## Screening crystals of three elements by their maximum zone-centre phonon frequency without LO shift

Out of 8 crystals of three elements, we look for a crystal whose maximum zone-centre phonon frequency without LO shift comes to 816.99 cm⁻¹, allowing 20.00 cm⁻¹. Its maximum zone-centre phonon frequency without LO shift is computed candidate by candidate with MACE-MPA-0 in MACE.

Before the search begins, it helps to recall the mean nearest-neighbour distance of each candidate, which earlier calculations have already provided. These values are given in the following table.

```
candidate  structure  mean nearest-neighbour distance (Å)
HgZnTe2       P6_3mc                               2.7383
LuBi2N3         Immm                               2.4121
TiNbMo2      Heusler                               2.7811
Ga3InSb4          Cm                               2.7042
ZrNbO4          P2_1                               2.0888
MgCd6O7         C2/m                               2.3054
TaW2B6        P6/mmm                               1.9764
Y2MgSe4       spinel                               2.7027
```

Since earlier results for crystals of three elements show that a larger mean nearest-neighbour distance mostly goes with a lower maximum zone-centre phonon frequency without LO shift, the mean nearest-neighbour distance of each candidate serves as a guide in choosing which one to try.

We start with Y2MgSe4, for which the calculation gives 224.08 cm⁻¹. Since the value lies below the target, we turn to a crystal with a smaller mean nearest-neighbour distance, namely TaW2B6 with 1.9764 Å, and obtain 805.33 cm⁻¹. This crystal is therefore the one the search was looking for.